At which biaxial strain in the (0001) plane does the density of ZnS (P3m1) come to 4.050 g/cm³, within 0.008 g/cm³? This question is answered here with Stillinger-Weber calculations in LAMMPS 22 Jul 2025. Only the settings -2.4, -1.2, 0, +1.2 and +2.4 % were available for the runs.

A first run was made at 0 % and gave 4.097 g/cm³.
Physics gives a clear hint here: stretching a crystal usually lowers its density. With the value too high, the next setting to try was +2.4 %, and it produced 4.010 g/cm³.
A linear estimate from the last two runs puts the target near +1.3 %, so I chose the nearest available setting, +1.2 %, where the result is 4.053 g/cm³.
Since this result lies within the tolerance, the search was complete after three runs.